**Volume per atom of Al8GaInAs10 (Cm) as a function of biaxial strain in the (100) plane**

The aim is to find the biaxial strain in the (100) plane at which the volume per atom of Al8GaInAs10 (Cm) reaches 24.790 Å³, within 0.070 Å³. This is determined by calculations with PET-OMat-S in UPET 0.3.1. The admissible settings for a run are limited to -2, -1, 0, +1 and +2 %.

Starting at 0 %, the calculation gives 24.106 Å³. At this stage the result was too low. It is known that stretching a crystal usually gives it more volume. Accordingly, the search moved to +1 %, where the calculated value was 24.456 Å³. Drawing a straight line through the two latest results gives about +2.0 % for the target. The run is made at +2 %, the nearest available setting, and yields 24.820 Å³. As this is within the tolerance of the target value, no further runs were made. The search required three runs.